Let's find the biaxial strain in the (001) plane at which the minimum direct gap of Ga2AsP (P-4m2) hits 0.929 eV, within 0.020 eV. We use Elk with PBE for each run. One thing to keep in mind is that the structures were relaxed with PBEsol before these calculations were done. The settings we can run are 0, +0.75, +1.5 and +2.25 %, and those are the only ones available to us.

A first run at 0 % gives 1.116 eV. Starting at the edge of the available settings gave a value above what we want. Nothing lies past that edge, so the search can only continue inward, with +1.5 %. That run gives 0.920 eV. We can stop here. The run at +1.5 % gives 0.920 eV, close enough to 0.929 eV, and the search took two runs. Interpolating between the runs, the value of exactly 0.929 eV would sit at about +1.431 %.